The task is to locate the share of Ge replaced by Si at which Ge (P4_32_12) reaches a lattice parameter a of 5.954 Å, with a tolerance of 0.010 Å. Calculations were done with r2SCAN in the unnamed code. Only the following settings can be checked: 0, 33.3, 50, 75 and 100 %.

A first calculation at 100 % returns 5.669 Å. Too low at the extreme setting means every candidate left lies on one side of it. The next run uses 75 % and returns 5.745 Å. On a linear estimate the target lies at about 6 %. Running at the nearest available setting, 0 %, yields 5.948 Å. This lies within tolerance of the target of 5.954 Å, and the search ends after three runs.

For reference, the runs are tabulated here in the sequence in which they were carried out.

| share replaced (%) | a (Å) |
|---|---|
| 100 | 5.669 |
| 75 | 5.745 |
| 0 | 5.948 |